## Share of Si replaced by Ge as a handle on the volume per atom of CdSiAsP (Cc)

Which share of Si replaced by Ge gives CdSiAsP (Cc) a volume per atom of 22.826 Å³, within 0.070 Å³? Calculations with HSE06 in VASP will tell us. Before guessing, remember that the setting can only be 0, 25, 50, 75 and 100 %, because those are the runs we are able to do.

Starting with 100 %, the result is 23.842 Å³. Look at where we started: an end of the range, and the value was already too high. Only one direction is left, so we go to 50 %, which gives 23.182 Å³. If the change were linear, the target would be at about 23 %. Nearest to that is 25 %, and the run there gives 22.855 Å³. Here the result is inside the tolerance, and the search is done after three runs.

To keep track, the table below lists every run in the order we made them.

```
share replaced (%),volume per atom (Å³)
100,23.842
50,23.182
25,22.855
```